**Searching films that contain tellurium for a wanted ionisation energy**

From 12 films that contain tellurium, find one with an ionisation energy of 6.04 eV, to within 0.05 eV. Candidates are calculated singly with HSE06@PBE in GPAW. All structures come from an earlier relaxation with PBE, a different method.

The band gap of each candidate is known from earlier calculations:

| candidate | crystal structure | film | band gap (eV) |
|---|---|---|---|
| ZnCdHgTe3(010) | Imm2 | 9.2 Å | 1.720 |
| PbTe(110) | rock salt | 4.6 Å | 1.633 |
| HfGeTe4(110) | Cmc2_1 | 7.7 Å | 0.983 |
| ZnCdTeSe(11-20) | R3m | 4.4 Å | 2.816 |
| Na2Te(110) | antifluorite | 10.4 Å | 2.796 |
| Ge2TeS(010) | Cm | 8.1 Å | 1.463 |
| SnPbTeSe(11-20) | R3m | 8.9 Å | 1.255 |
| SrTe2(001) | Pa-3 | 7.9 Å | 2.368 |
| Cd3Hg3Te2Se4(11-20) | – | 7 Å, Se at the surface | 1.317 |
| Cd3TeSe2(110) | – | 13 Å, Te at the surface | 1.537 |
| CdTe(110) | – | 9 Å, Te at the surface | 2.013 |
| CsKTe3(110) | Cmc2_1 | 20.8 Å | 1.075 |

Since earlier results for films that contain tellurium mostly pair a larger band gap with a higher ionisation energy, this trend directs the search. For PbTe(110), the first candidate, the calculation gives 5.06 eV. The result lies below the target, so ZnCdTeSe(11-20), whose band gap is larger at 2.816 eV, is tried. It gives 6.15 eV. Drawing a straight line through the last two results gives a band gap of about 2.697 eV for the target. Next, then, is Na2Te(110) (2.796 eV), with 5.19 eV. Final answer: not found. The search aimed at 6.04 eV and was guided by a rule which, with the results in hand, puts the required band gap between 2.796 eV and 2.816 eV. Every untried candidate lies outside this range. Over the three runs, the closest result was 6.15 eV, for ZnCdTeSe(11-20).